Among 11 crystals of space group P4/mmm that contain copper, one with a maximum zone-centre phonon frequency without LO shift of 330.51 cm⁻¹ is sought. The tolerance is 6.00 cm⁻¹. Calculations run one by one with the unnamed code and PBEsol. The candidates and their known mean atomic masses are listed below.

| candidate | mean atomic mass (u) |
|---|---|
| Cu2AgIr | 106.8 |
| CuIr2W | 158.0 |
| Ta3Co2Cu | 120.7 |
| In2CuIr | 121.4 |
| CuPd2Sn | 98.8 |
| In2Cu | 97.7 |
| Ti2CoCu | 54.6 |
| ScHfCu2 | 87.6 |
| La2CuAu | 134.6 |
| AlNi2Cu | 52.0 |
| Cu2ClF | 45.4 |

This search draws on earlier results for crystals of space group P4/mmm that contain copper. In those, the maximum zone-centre phonon frequency without LO shift was mostly lower when the mean atomic mass was higher. The next candidate is chosen accordingly.

The first candidate is Ti2CoCu. Its maximum zone-centre phonon frequency without LO shift comes out as 307.89 cm⁻¹. The value is too low. The search moves to a lower mean atomic mass. For Cu2ClF, with 45.4 u, the result is 330.10 cm⁻¹. This result meets the target of 330.51 cm⁻¹. The search ends with this crystal.